The aim is to identify the biaxial strain in the (001) plane for which Cs2AgSbCl6 (Fm-3m) exhibits an electronic permittivity of 4.921 within 0.010. The calculations employ PBEsol as implemented in VASP. Runs could be performed exclusively at -1.5, 0, +1.5 and +3 %, and no intermediate settings were considered.

We begin at 0 %, which gives 4.845. The first value is below the target, and a single point cannot show the trend. A run at +1.5 % therefore follows, giving 4.750.

The straight line through the preceding two runs meets the target at roughly -1.2 %. At the nearest available setting, -1.5 %, the result is 4.924. This falls within the tolerance, and the search is accordingly concluded.